Calculations with PBEsol in VASP 6.6.1 are used to find a suitable share of Al replaced by In for AlCo (NiAs type). The target is a distance to the site's neighbours of 2.7163 Å. The tolerance is 0.0070 Å. The available settings are limited to 0, 5.56, 12.5 and 25 %.

The starting setting is 5.56 %. The calculated value there is 2.6447 Å. The value is too low. One run is not enough to know which way to go. A second run at 25 % provides this. It gives 2.7195 Å. The result is close enough to the target. The search finishes after two runs. An interpolation between the runs puts the exact value of 2.7163 Å at about 24.17 %.